Target: a density of states near the Fermi level of 0.313 states/eV per atom, within 0.009 states/eV per atom. The candidates are 11 crystals of space group Pmm2. We run PBEsol calculations in FLEUR, one crystal after another. We did not relax the structures again here. They had already been relaxed with LDA. The mean atomic mass is already known for every candidate. It is listed below.

| candidate | mean atomic mass (u) |
|---|---|
| ZrTi3Si4 | 43.40 |
| ZnHg3Pt3Sn | 171.39 |
| Ru2AsTe | 101.17 |
| ZrTa3Si4 | 93.30 |
| NaTiSeS | 45.47 |
| ZrTiSiGe | 59.95 |
| Cu3Ag3Sn2 | 93.96 |
| ZrNbSiGe | 71.21 |
| Ru2AsS | 77.28 |
| ZrTiW2Si4 | 77.39 |
| Cu3Ag3Pb2 | 116.08 |

Earlier results for crystals of space group Pmm2 show a trend. Those with a higher mean atomic mass mostly have a lower density of states near the Fermi level. We use this to guide the choice.

1. The first candidate is NaTiSeS. Its density of states near the Fermi level comes out as 0.657 states/eV per atom.
2. The result is above the target. The next candidate should have a higher mean atomic mass. We take ZnHg3Pt3Sn, whose mean atomic mass is 171.39 u, and get 0.318 states/eV per atom.

The result is close enough to the target. So this crystal is the one we wanted.